It is asked which of 8 crystals with the bcc structure has an elastic constant C11 of 120.45 GPa, within 20.00 GPa. The elastic constant C11 is calculated with WC in SIESTA for one candidate at a time.

From earlier calculations, the mean nearest-neighbour distance is known for each of the candidates. The table below gives these values.

```
candidate,mean nearest-neighbour distance (Å)
Na,3.6172
Fe,2.4276
Li,2.9665
W,2.7393
Mo,2.7208
Ta,2.8438
In,3.2457
Ag,2.8062
```

In earlier results for crystals with the bcc structure, the elastic constant C11 mostly falls as the mean nearest-neighbour distance rises, a larger mean nearest-neighbour distance going with a lower elastic constant C11. This trend guides the selection.

A value of 493.60 GPa results for Mo, the first candidate. This result is too high, so a crystal with a larger mean nearest-neighbour distance is taken next: In, with a mean nearest-neighbour distance of 3.2457 Å. It gives 41.88 GPa. This result is too low, so a crystal with a smaller mean nearest-neighbour distance is taken next: Li, with a mean nearest-neighbour distance of 2.9665 Å. It gives 12.92 GPa. The result for Li moved away from the target, contrary to the rule of thumb, so the mean nearest-neighbour distance evidently does not account for everything. The search is continued. To raise the result, a crystal with a smaller mean nearest-neighbour distance is required, and Ag, with 2.8062 Å, is selected. It gives 115.55 GPa. The result lies within the tolerance of the target, so this is the crystal that was looked for, and the search is concluded after four runs.